Among 13 crystals that contain hafnium, we look for one whose formation energy comes to −2.270 eV/atom, with a tolerance of 0.100 eV/atom. We compute the formation energy candidate by candidate, using PBE in SIESTA 5.4.2. Earlier calculations give the mean nearest-neighbour distance of each candidate, as listed below.

```
candidate,structure,mean nearest-neighbour distance (Å)
Hf5Al2C3,R-3m,2.415
HfCoNiSi2,C2,2.376
HfTiC2,P4/mmm,2.254
ZrHfTi4V2Si8,Cmmm,2.596
Hf2CN,R-3m,2.298
HfSnO4,I4_1/amd,2.007
Sc5HfFeSb2,Amm2,2.814
HfTiV2O8,Cm,1.869
Hf2SiGeO8,I-4m2,1.785
Hf2Au,I4/mmm,2.977
HfMo5N6,P-6m2,2.174
ZrHf2Nb2N5,R-3m,2.249
HfMoN2,Pmm2,2.224
```

Earlier results show a trend for crystals that contain hafnium. When their mean nearest-neighbour distance is larger, their formation energy is mostly higher as well, so I let this guide the choice.

1. We begin the search with Hf5Al2C3. Its formation energy comes out as −0.802 eV/atom.
2. To bring the result down, we look for a crystal with a smaller mean nearest-neighbour distance. HfTiV2O8, at 1.869 Å, gives −2.818 eV/atom.
3. From a linear estimate based on the last two results, we expect the target near a mean nearest-neighbour distance of 2.017 Å. The nearest remaining candidate is HfSnO4, at 2.007 Å, which yields −2.266 eV/atom.

That is close enough to −2.270 eV/atom, and the search ends with this crystal.